The question was which share of Sr replaced by Pb gave SrSe (rock salt) a volume per atom of 28.8 Å³, within 0.1 Å³. It was answered with calculations using PBEsol in VASP 6.6.1. Calculations could be carried out only at 0, 25, 50, 75 and 100 %.

The search began at 50 %, which gave 29.2 Å³. As the value exceeded the target and one run could not show the direction, a second run was made at 100 %. It returned 28.5 Å³. From the last two runs, a linear estimate placed the target near 79 %. The nearest available setting, 75 %, gave 28.9 Å³. The tolerance was met at this point, and the search ended.